## Screening crystals of three elements for a target band gap

This memo reports a search among 10 crystals of three elements for one with a band gap of 2.28 eV, to within 0.10 eV. Candidates are calculated one after another with PW91 using ABINIT. Structures used here had been relaxed beforehand with r2SCAN. Listed below is the mean atomic mass of each candidate, known in advance.

| candidate | mean atomic mass (u) |
|---|---|
| W3Mo5N8 (P3m1) | 71.46 |
| HfZnO3 (R3c) | 58.37 |
| RbAsO2 (Pbcm) | 48.10 |
| Y3InN4 (C2/m) | 54.70 |
| Tl3AsSe3 (R3m) | 132.14 |
| Y3InN4 (Cmmm) | 54.70 |
| Na3YBr6 (Fm-3m) | 63.73 |
| NaTaO3 (Amm2) | 50.39 |
| NaAgCl2 (P3m1) | 50.44 |
| K2PtBr6 (Fm-3m) | 83.63 |

Among crystals of three elements, a higher mean atomic mass has mostly gone with a smaller band gap in earlier results, and the search uses this as a guide. First up is Y3InN4 (Cmmm), at 0.89 eV. Next, RbAsO2, picked for its lower mean atomic mass of 48.10 u because the last value was too low. It returns 3.96 eV. From the last two results, a linear estimate calls for a mean atomic mass of roughly 51.71 u. Next is NaAgCl2, with 50.44 u, returning 2.01 eV. With the result too low, the search moves to NaTaO3, whose mean atomic mass is 50.39 u, a lower value. It yields 2.46 eV. After four runs, the search ends without a candidate. The guiding rule and the data collected place the required mean atomic mass between 50.39 u and 50.44 u, and no remaining untried candidate lies there. Closest result: NaTaO3, with 2.46 eV.